This workflow searches 14 films with (10-10) faces that contain titanium for one whose density of states near the Fermi level equals 1.33 states/eV per atom to within 0.05 states/eV per atom, calculating candidates one after another with PBEsol in GPAW.

Earlier calculations already provide the mean nearest-neighbour distance for every candidate, and these values are collected in the following table.

```
candidate        crystal structure                     film  mean nearest-neighbour distance (Å)
Ti2NbAl3(10-10)              P-3m1                    7.8 Å                                2.654
Ti(10-10)                      hcp                   20.1 Å                                2.822
Ti3Ta(10-10)                     –  10 Å, Ta at the surface                                2.754
Hf2TiN3(10-10)               P-3m1                    8.1 Å                                2.077
Ti2Ga(10-10)              P6_3/mmc                   15.5 Å                                2.599
Ti2CO(10-10)                  R-3m                    4.3 Å                                1.982
LiTiS2(10-10)                P-3m1                   11.7 Å                                2.398
TiGaNi(10-10)                P-62m                    5.8 Å                                2.460
TiTaC2(10-10)                 R-3m                    5.4 Å                                2.015
Ti3Nb(10-10)                     –  10 Å, Nb at the surface                                2.727
TiTa2C3(10-10)               P-3m1                    5.4 Å                                2.018
Ti3Be2Ga(10-10)              P-3m1                   11.0 Å                                2.467
Hf2TiC3(10-10)               P-3m1                   11.1 Å                                2.147
Ti3Al(10-10)                     –  10 Å, Al at the surface                                2.787
```

Since, among films with (10-10) faces that contain titanium, the density of states near the Fermi level has mostly been higher where the mean nearest-neighbour distance is larger, the workflow takes this into account when choosing the next candidate. Starting the search, Ti3Al(10-10) is calculated first and gives 1.27 states/eV per atom. Since the result lies below the target, a crystal with a larger mean nearest-neighbour distance is taken next: Ti(10-10), at 2.822 Å, which gives 1.31 states/eV per atom. Ti(10-10) meets the target of 1.33 states/eV per atom with 1.31 states/eV per atom, after two runs.